This search looked for the biaxial strain in the (0001) plane that brought the volume per atom of TaMoSeS3 (P3m1) to 19.24 Å³, within 0.05 Å³, using PBE+D3(BJ) calculations in GPAW 26.7.0. Only 0, +1, +2 and +3 % were available as settings for the runs.

The first run, at +1 %, gave 18.92 Å³. At this point the result was too low. It is known that stretching a crystal usually gives it more volume, so the search moved to +3 %. This gave 19.56 Å³. The straight line through the two latest points met the target at about +2.0 %. At +2 %, the nearest available setting, the result was 19.24 Å³. That value was close enough to 19.24 Å³, and the search stopped there, having taken three runs.